# Tuning the volume per atom of Al2Ga2SbAsP2 (Cm) by biaxial strain in the (100) plane

At which biaxial strain in the (100) plane does Al2Ga2SbAsP2 (Cm) have a volume per atom of 22.67 Å³? Tolerance 0.02 Å³. Runs use GFN1-xTB in tblite. The available settings are -1.5, -1, -0.5 and 0 %. Nothing in between can be run.

First calculation at 0 % gives 23.15 Å³. −1 % is next, because stretching a crystal usually gives it more volume and the value so far is too high. It gives 22.82 Å³. A line through the last two points hits the target near −1.45 %. Closest option is −1.5 %. Got 22.66 Å³. This meets the target of 22.67 Å³. Done after three runs.

The runs above, listed in order:

```
strain (%)  volume per atom (Å³)
0                          23.15
−1                         22.82
−1.5                       22.66
```